Which of these 17 films that contain silicon has an ionisation energy of 8.5 eV, within 0.1 eV? We calculate the ionisation energy one candidate at a time, using PBE in Quantum ESPRESSO 7.5.

From earlier calculations, the mean nearest-neighbour distance of every candidate is known. It is listed below.

| candidate | crystal structure | film | mean nearest-neighbour distance (Å) |
|---|---|---|---|
| CdSiO3(100) | C2/m | 6.7 Å | 1.7667 |
| MgSiN2(100) | Pna2_1 | 8.0 Å | 1.7731 |
| SiCO4(110) | C222_1 | 9.0 Å | 1.3889 |
| CdSiSbN(11-20) | P3m1 | 7.8 Å | 2.0344 |
| Si5PbC6(10-10) | P31m | 4.8 Å | 1.8381 |
| TiPtSi(110) | half-Heusler | 8.3 Å | 2.4781 |
| SiPb(11-20) | wurtzite | 4.4 Å | 2.6716 |
| Si2P2O(010) | Cmc2_1 | 12.7 Å | 1.8838 |
| TaSi2BiO8(100) | I-4m2 | 10.3 Å | 1.7360 |
| Si5Ge2C(100) | I-4 | 13.2 Å | 2.1257 |
| MgSiO3(100) | C2/m | 6.3 Å | 1.7248 |
| HfSiSe(100) | P4/nmm | 7.1 Å | 2.6087 |
| Si3N4(0001) | – | 7 Å, N at the surface | 1.6877 |
| SiGeO4(001) | P2_1/c | 9.4 Å | 1.7352 |
| HfSiO4(110) | F-43m | 8.7 Å | 1.6774 |
| SiO2(0001) | P3_121 | 7.3 Å | 1.5898 |
| In2Si2O7(110) | C2/m | 10.5 Å | 1.7344 |

Guide for the choice: among films that contain silicon, a larger mean nearest-neighbour distance has mostly come with a lower ionisation energy in earlier results.

We start with Si3N4(0001). Result: 5.8 eV. The value falls short. A crystal with a smaller mean nearest-neighbour distance should help. SiCO4(110), at 1.3889 Å, gives 9.0 eV. The result is above target. We move to a larger mean nearest-neighbour distance and pick SiO2(0001) (1.5898 Å). Result: 8.4 eV. This crystal fits the target 8.5 eV. The search ends here, after three runs.